I looked for the strain along [001] under uniaxial stress at which AlGaIn2Sb2As2 (Cm) has a transverse strain of 0.426 %, within 0.040 %. The runs used PET-OMat-S+D3(BJ) in UPET 0.3.1. The calculations can only be done at -1.6, -0.8, +0.8 and +1.6 %, so those are the values to pick from.

I started at -0.8 %. That gave 0.225 %.

The value so far is too low. We know that a crystal that is stretched in one direction usually shrinks across it. So I tried -1.6 % next. It gives 0.447 %. This lies within the tolerance of the target. The search took two runs.